# Finding the right effective hole mass among crystals of space group Cm

Task: among 12 crystals of space group Cm, find one with an effective hole mass of 0.89 mₑ to within 0.03 mₑ. Candidates are calculated one after another with rev-vdW-DF2 in CP2K 2026.2. The crystal structures were relaxed beforehand with PBEsol.

Earlier calculations give the band gap for all candidates, collected in this table.

| candidate | band gap (eV) |
|---|---|
| Al2GaIn3N6 | 0.916 |
| AlGa3SbAs2P | 0.353 |
| Al3GaIn2P6 | 1.465 |
| AlGa9In2N12 | 1.486 |
| KLi3Tl2I3Br3 | 2.544 |
| Al3GaSbAs2P | 0.839 |
| Si5Ge6Sn | 0.328 |
| Ge4SnTe5 | 0.301 |
| K2Li3TlI3Br3 | 3.342 |
| Al3Ga2InP6 | 1.551 |
| Al5GaAs4P2 | 1.528 |
| Al2Ga2SbAs2P | 0.501 |

Earlier results for crystals of space group Cm show that those with a larger band gap mostly have a larger effective hole mass, which helps pick the next candidate.

The first run is Al3GaIn2P6, giving 0.26 mₑ. Below target. Next is K2Li3TlI3Br3, with a larger band gap (3.342 eV). Result: 0.92 mₑ. That matches 0.89 mₑ within the tolerance, so this is our crystal.